In this part I wanted to find out at which shear strain between [010] and [100] the Fermi velocity of Ag3Au (Cmmm) reaches 11.95 ×10⁵ m/s, within 0.01 ×10⁵ m/s. To answer this I ran calculations with AM05 in VASP. Only 0, +1.2, +2.4 and +3.6 % could be used as settings in my runs.

The first calculation was at 0 %, and the result was 12.01 ×10⁵ m/s. I began with the extreme setting, but the value it gave was too high. All remaining settings lay on one side of it. With +2.4 % I obtained 11.96 ×10⁵ m/s. Since this lies within the tolerance, I took it as the final result and stopped.